## Searching films that contain scandium for a target ionisation energy

We calculate the ionisation energy of 10 films that contain scandium with PBE in VASP, one candidate at a time, until one comes within 0.100 eV of 4.255 eV. The table below lists the band gap of each candidate, taken from earlier calculations.

| candidate | crystal structure | film | band gap (eV) |
|---|---|---|---|
| ScAgS2(11-20) | R3m | 7.5 Å | 1.8 |
| YSc3In3Bi2N9(010) | – | 7 Å, Bi at the surface | 0.6 |
| Sc2Se3(010) | Pnma | 5.7 Å | 1.3 |
| Sc3InN4(110) | P4/mmm | 11.4 Å | 0.9 |
| Sc2SeC(11-20) | R-3m | 3.5 Å | 1.5 |
| La2ScAlO6(11-20) | R-3 | 8.4 Å | 3.7 |
| ScAl2InO6(001) | P2_1/c | 10.3 Å | 1.7 |
| KScBr4(010) | Cmmm | 15.9 Å | 2.3 |
| Sc4InN5(010) | Immm | 4.6 Å | 1.1 |
| Sc3AlIn2N6(100) | C2/m | 20.3 Å | 1.5 |

For films that contain scandium, earlier calculations suggest that band gap and ionisation energy tend to rise together. The choice of the next candidate follows this trend.

We start with ScAl2InO6(001), which gives 6.915 eV. We need to come down, so we try Sc3InN4(110), whose band gap of 0.9 eV is smaller. The calculation gives 3.925 eV. A straight line through the last two results puts the target at a band gap of about 1.0 eV. Of the candidates left, Sc4InN5(010) comes nearest with 1.1 eV, and it gives 3.866 eV. For Sc4InN5(010), the value went the wrong way despite the rule of thumb. The band gap does not tell the whole story. Since we fell short, the next choice is Sc2SeC(11-20), with a larger band gap of 1.5 eV. Its result is 4.235 eV. This is the crystal we were looking for, and the search ends here.